Which of these 12 crystals that contain tungsten reaches a density of 16.15 g/cm³, within 0.30 g/cm³? We find out by running optB88-vdW in Quantum ESPRESSO on one candidate after another. Each candidate's mean atomic mass is known in advance, and the table lists it.

| candidate | mean atomic mass (u) |
|---|---|
| WN (rock salt) | 99 |
| WN (WC type) | 99 |
| AgW (Cmmm) | 146 |
| HfW2 (cubic Laves) | 182 |
| WSi2 (P6/mmm) | 80 |
| WSi2 (I4/mmm) | 80 |
| WSi2 (fluorite) | 80 |
| WSi2 (P6_222) | 80 |
| W2Mo (I4/mmm) | 155 |
| WN (wurtzite) | 99 |
| WN (NiAs type) | 99 |
| ZrW2 (cubic Laves) | 153 |

Among crystals that contain tungsten, a higher mean atomic mass mostly goes with a higher density, according to earlier results. That helps us pick the next candidate.

The first candidate, WN (wurtzite), comes out at 13.83 g/cm³. Since the result is below the target, we pick AgW, with a higher mean atomic mass of 146 u. Result: 14.52 g/cm³. The value is too low. Going to a higher mean atomic mass, the next candidate is ZrW2 at 153 u, giving 13.65 g/cm³. The result for ZrW2 moved away from the target, against the rule of thumb, so the mean atomic mass is not all that counts. We carry on with the search. Since the result is below the target, we pick HfW2, with a higher mean atomic mass of 182 u. Result: 16.51 g/cm³. Above the target, so we choose W2Mo, whose mean atomic mass of 155 u is lower, and obtain 16.08 g/cm³. That is within the tolerance, so the search is over.